## Searching among crystals of four elements for a crystal with a chosen density

This search looks among 10 crystals of four elements for a density of 4.986 g/cm³ within 0.100 g/cm³. Each candidate is calculated in turn with rev-vdW-DF2 in VASP. The table gives the known mean atomic mass of every candidate.

```
candidate   structure  mean atomic mass (u)
WMoCl4O4           Pm                  48.6
CdPbSeS          Amm2                 107.7
Ge2BiSbS5         R3m                  70.7
ZrHfBrCl5          Cm                  65.9
AlGaBAs3           Cm                  55.4
CdGe2SnO4          Cm                  55.0
Ta3WTe6Se2       P3m1                 137.5
ZrMnBr2O2        Pmm2                  56.3
ZrMoSnSe6        P3m1                  86.6
VWSe2S2         P-6m2                  76.1
```

Earlier results for crystals of four elements show that those with a higher mean atomic mass mostly have a higher density. This guides the choice among the candidates.

The search begins with AlGaBAs3, which gives 4.465 g/cm³. Too low. Next is ZrHfBrCl5, whose mean atomic mass of 65.9 u is higher, with a result of 4.118 g/cm³. Against the rule of thumb, ZrHfBrCl5 lands further from the target, which shows that mean atomic mass alone does not decide. The search continues. Since the result is too low, VWSe2S2 is chosen next for its higher mean atomic mass of 76.1 u, and it gives 6.676 g/cm³. Next, Ge2BiSbS5 is chosen, since its mean atomic mass of 70.7 u lies nearest to the 69.4 u given by a straight line through the last two results. It gives 5.020 g/cm³. Being within the tolerance, this crystal concludes the search.